### Locating the biaxial strain in the (001) plane that yields a desired volume per atom for Zr3TiO8 (I-42m)

We determine the biaxial strain in the (001) plane at which Zr3TiO8 (I-42m) attains a volume per atom of 11.10 Å³ to within 0.02 Å³, using HSE06 in VASP. The accessible settings are restricted to -0.8, 0, +0.8 and +1.6 %.

Starting from 0 %, the calculation gives 10.98 Å³. The value obtained so far is too low. It is known that stretching a crystal usually gives it more volume, so the search moves to +1.6 % and obtains 11.23 Å³. From a straight line through the last two runs, the target lies near +0.77 %. Running at the nearest setting, +0.8 %, yields 11.10 Å³. This value falls inside the tolerance, which concludes the search.